## Locating a target band gap among crystals of space group P3m1 that contain sulfur

Using LDA in SIESTA, candidates from 12 crystals of space group P3m1 that contain sulfur are calculated one after another to find a band gap of 0.94 eV, within 0.05 eV. The crystal structures had been relaxed with PBE before these calculations.

The table below lists the mean atomic mass, already known, for each candidate.

| candidate | mean atomic mass (u) |
|---|---|
| CsLiS2 | 51 |
| Hg8Te3Se4S | 146 |
| NaLiS2 | 24 |
| Hg4TeSe2S | 140 |
| Zn2CdS3 | 57 |
| ZnHgSeS | 94 |
| KLiS2 | 28 |
| ZnHg2SeS2 | 102 |
| RbLiS2 | 39 |
| CdHgSeS | 106 |
| Zn3Se2S | 64 |
| CdHgS2 | 94 |

Guiding the choice is a trend seen in earlier results for crystals of space group P3m1 that contain sulfur, where a higher mean atomic mass mostly goes with a smaller band gap. For CdHgS2, the first candidate, the band gap comes out as 0.19 eV. This is too low, so a crystal with a lower mean atomic mass is next: KLiS2, with 28 u. It gives 0.95 eV. The target of 0.94 eV is met by KLiS2, at 0.95 eV, after two runs.